### Thickness of a film with (110) faces as a control parameter for the electron affinity of LiH (rock salt)

The aim here is to find the thickness of a film with (110) faces at which the electron affinity of LiH (rock salt) equals 0.819 eV to within 0.005 eV. The calculations use r2SCAN as implemented in the unnamed code. Calculations are available only at 5.7, 8.5, 11.4 and 14.2 Å.

The first run, at 11.4 Å, gives 0.909 eV. The value exceeds the target, but one run alone does not reveal the direction to go. A second run at 8.5 Å gives 0.829 eV.

This moved toward the target without reaching it. Continuing in the same direction to 5.7 Å gives 0.816 eV. The result is close enough to 0.819 eV to lie within the tolerance, so the search stops here.